**Tuning the volume per atom of PbBr2 (Cmce) by biaxial strain in the (001) plane**

I wanted to find the biaxial strain in the (001) plane at which PbBr2 (Cmce) had a volume per atom of 36.0 Å³, to within 0.1 Å³, and ran rev-vdW-DF2 calculations in VASP to find it. The calculations could only be run at -1, -0.5, 0, +0.5 and +1 %.

The first run, at -1 %, gave 35.8 Å³.

With the result too low, I used the fact that stretching a crystal usually gives it more volume to pick the side of the next step. -0.5 % gave 36.0 Å³.

The result was within the tolerance, which ended the search after two runs.